Out of 11 crystals that contain niobium we seek one whose density of states near the Fermi level is 0.404 states/eV per atom to within 0.050 states/eV per atom, computing the density of states near the Fermi level for one candidate at a time with PBE in Elk. Before these calculations, the crystal structures had been relaxed with PBEsol.

The table gives the known mean atomic mass of all candidates.

```
candidate  structure  mean atomic mass (u)
TiNb2C3        P-3m1                  45.0
NbV           P2_1/m                  71.9
NbSi2         I4/mmm                  49.7
Nb4N3         I4/mmm                  59.1
NbMo2           Fmmm                  94.9
Nb6InCd         Pm-3                  98.1
TiNbC2        P4/mmm                  41.2
TiNbCo4        F-43m                  62.8
NbAl2         I4/mmm                  49.0
NbMoSi          P3m1                  72.3
NbRu2Mo       P4/mmm                  97.7
```

For crystals that contain niobium, earlier results suggest that the mean atomic mass and the density of states near the Fermi level mostly rise together. Candidates with a higher mean atomic mass are therefore expected to have a higher density of states near the Fermi level. NbSi2 is calculated first, and its density of states near the Fermi level is 0.310 states/eV per atom. Since the value is too low, the next crystal should have a higher mean atomic mass. The choice is Nb4N3, at 59.1 u, and it yields 0.404 states/eV per atom. That is within the tolerance, so this is the crystal the search was meant to find.